## The ionisation energy of films that contain gallium: looking for a match

Which of 10 films that contain gallium has an ionisation energy of 5.377 eV, within 0.040 eV? We calculate the ionisation energy with MS2 in GPAW 26.7.0, one candidate at a time. The atomic positions and cell shapes were relaxed in advance, using PBEsol.

Here are the values of band gap for the candidates, known from earlier calculations.

| candidate | crystal structure | film | band gap (eV) |
|---|---|---|---|
| GaN(110) | zinc blende | 9.5 Å | 1.785 |
| Ga2AsP(110) | – | 8 Å, P at the surface | 1.294 |
| GaP(10-10) | wurtzite | 13.3 Å | 1.604 |
| Ga3AsP2(100) | I-4m2 | 3.9 Å | 1.971 |
| AlGa2As2N(100) | I-4m2 | 3.7 Å | 0.630 |
| Ga3InP4(010) | Cm | 9.8 Å | 1.187 |
| GaAs(110) | zinc blende | 10.0 Å | 0.857 |
| Ga2PN(11-20) | R3m | 5.3 Å | 0.946 |
| Ga2SbAs(110) | – | 8 Å, Sb at the surface | 0.549 |
| Al2Ga2GeO8(001) | C2/m | 15.2 Å | 1.779 |

Earlier results for films that contain gallium show that those with a larger band gap mostly have a higher ionisation energy as well. We use this to guide the choice among the candidates.

We begin with AlGa2As2N(100), which gives 4.985 eV. The result is below the target. We therefore move to a larger band gap and try Ga2PN(11-20) (0.946 eV), which gives 5.376 eV. With that, this crystal meets the target of 5.377 eV, and no further candidates need checking.